The runs below search for the share of O replaced by S that gives CdO (rock salt) a bulk modulus of 146.02 GPa, allowing 4.00 GPa either way. They were done with LDA in SIESTA. Calculations exist at 0, 25, 50, 75 and 100 %. Settings in between were not run.

The first run, at 50 %, gives 116.04 GPa. This is too low. With one run it is not yet clear which way to go, so a second run is made at 25 %. It gives 143.68 GPa. That lies close enough to the target of 146.02 GPa, so no further runs are needed.